The biaxial strain in the (100) plane that gives Ni8Si7Ge (Pm) a chosen mean nearest-neighbour distance

At which biaxial strain in the (100) plane does the mean nearest-neighbour distance of Ni8Si7Ge (Pm) reach 2.2769 Å? A deviation of 0.0007 Å is allowed. The runs use PBEsol in VASP. The settings at which a calculation may be performed are restricted to -3, -1.5, 0, +1.5 and +3 %.

The search begins at −1.5 %. There the value is 2.2694 Å. So far the result was too low. It is known that stretching a crystal usually moves its atoms apart. That pointed to 0 % as the next setting. The run gave 2.2730 Å. A straight line through the last two runs reaches the target at about +1.6 %. The nearest available setting is +1.5 %. It gives 2.2772 Å. This is within the tolerance. The search ends here.